This section describes a search among 16 crystals that contain zirconium for an elastic constant C12 of 108.44 GPa (tolerance 4.00 GPa). Candidates were calculated sequentially with LDA in CP2K.

Earlier calculations provide the volume per atom for every candidate. These values are collected in the following table.

```
candidate      structure  volume per atom (Å³)
ZrTiS4             P-3m1                 19.09
Zr2SeS3             P3m1                 21.63
ZrGeTe            P4/nmm                 20.82
ZrS2           CdI2 type                 20.91
ZrCoAs      half-Heusler                 15.63
ZrTiCo2As2         P-4m2                 14.75
ZrNi3         Cu3Au type                 12.21
ZrTiSe2S2          P-3m1                 20.54
ZrSnTe            P4/nmm                 23.19
ZrSeS               P3m1                 22.37
ZrTiCo2P2          P-4m2                 13.71
ZrSiS             P4/nmm                 16.21
ZrTiCo2Sb2         P-4m2                 17.00
ZrSiTe            P4/nmm                 20.48
ZrTiPTe2             R3m                 22.21
ZrTe             WC type                 23.11
```

Earlier results for crystals that contain zirconium show that those with a larger volume per atom mostly have a lower elastic constant C12, and this trend was used to guide the choice of candidates. The first candidate is ZrSiS, for which the elastic constant C12 comes out at 85.48 GPa. This is too low, so a crystal with a smaller volume per atom was chosen next: ZrTiCo2As2, with a volume per atom of 14.75 Å³. It gives 121.19 GPa. A straight line through the last two results puts the target at a volume per atom of about 15.27 Å³. Of the remaining candidates, ZrCoAs comes closest (15.63 Å³), and it gives 108.79 GPa. This is the crystal sought, identified after three runs.